**Searching films with (110) faces for a given electron affinity**

Among 12 films with (110) faces, which one has an electron affinity of 3.60 eV, within 0.10 eV? I find out with r2SCAN calculations in VASP, one crystal at a time. Before starting, I list the band gap of the candidates, which earlier calculations have already provided.

| candidate | crystal structure | film | band gap (eV) |
|---|---|---|---|
| MgTe(110) | rock salt | 4.2 Å | 1.993 |
| InSb(110) | zinc blende | 13.8 Å | 0.786 |
| SiGe(110) | Imm2 | 10.3 Å, H-capped | 1.003 |
| NaH(110) | rock salt | 11.9 Å | 3.395 |
| Mg3BN3(110) | P4/mmm | 6.5 Å | 0.989 |
| K2NaAlF6(110) | Fm-3m | 11.5 Å | 6.432 |
| CuCl(110) | zinc blende | 7.5 Å | 1.982 |
| BiVO4(110) | I4_1/amd | 10.3 Å | 2.781 |
| TiCoBi(110) | half-Heusler | 6.3 Å | 0.153 |
| YPO4(110) | I4_1/amd | 4.9 Å | 5.073 |
| Ca2AuBi(110) | Heusler | 10.6 Å | 0.305 |
| PbSe(110) | rock salt | 8.8 Å | 1.395 |

I choose the candidates using a trend from earlier results: among films with (110) faces, the electron affinity is mostly smaller where the band gap is larger.

1. I start with PbSe(110). The calculation gives 3.39 eV.
2. Too low. The next candidate should have a smaller band gap, so I pick SiGe(110) (1.003 eV), which gives 3.57 eV.

This is the crystal I was looking for, so the search ends after two runs.